A search among crystals of two elements for a given minimum direct gap

The goal is a minimum direct gap of 2.13 eV, within 0.20 eV, among 8 crystals of two elements. The candidates are calculated one by one with r2SCAN in VASP. The geometries were taken from an earlier relaxation with PBE.

The mean atomic mass is already known for every candidate and is listed below.

| candidate | mean atomic mass (u) |
|---|---|
| CdS (P6_3mc) | 72.2 |
| Sc2O3 (P-3m1) | 27.6 |
| CaF2 (P4/mmm) | 26.0 |
| ZnS2 (Pa-3) | 43.2 |
| LiCl (wurtzite) | 21.2 |
| GeO2 (C2/c) | 34.9 |
| TiO2 (C2/m) | 26.6 |
| GaN (wurtzite) | 41.9 |

Among crystals of two elements, a higher mean atomic mass has mostly gone together with a smaller minimum direct gap in earlier results. We use this to choose the next candidate. For LiCl, the first candidate, the calculation yields 6.57 eV. Because the result is too high, we choose ZnS2 next, whose mean atomic mass of 43.2 u is higher. Its value is 2.11 eV. That meets the target: ZnS2 gives 2.11 eV, after two runs in total.